# A target minimum direct gap among crystals of space group R-3m

The task is to find, among 9 crystals of space group R-3m, a crystal with a minimum direct gap of 1.27 eV, to within 0.05 eV. Each candidate is calculated separately with LDA in GPAW 26.7.0. For every candidate, the formation energy is already known from earlier calculations. Here they are.

| candidate | formation energy (eV/atom) |
|---|---|
| CsICl2 | -1.4451 |
| K3Cu3P2 | -0.3440 |
| GaS | -0.7199 |
| KLaS2 | -2.0248 |
| LiAlSe2 | -1.0645 |
| RbLaS2 | -2.0080 |
| AlAuO2 | -2.1576 |
| CsLaS2 | -2.0098 |
| CaCN2 | -1.0708 |

Among crystals of space group R-3m, a higher formation energy has mostly gone with a smaller minimum direct gap in earlier results. This helps us decide which candidate to try.

The first candidate is CaCN2, which gives 4.16 eV. That is too high, so next we pick a crystal with a higher formation energy: K3Cu3P2, at -0.3440 eV/atom. It gives 1.19 eV. That is too low, so next we pick a crystal with a lower formation energy: GaS, at -0.7199 eV/atom. It gives 1.43 eV. The search ends here without a match. Judging by the results so far and the rule that guided the search, the wanted crystal should have a formation energy between -0.7199 eV/atom and -0.3440 eV/atom. None of the untried candidates falls in that range. The closest result came from K3Cu3P2, at 1.19 eV.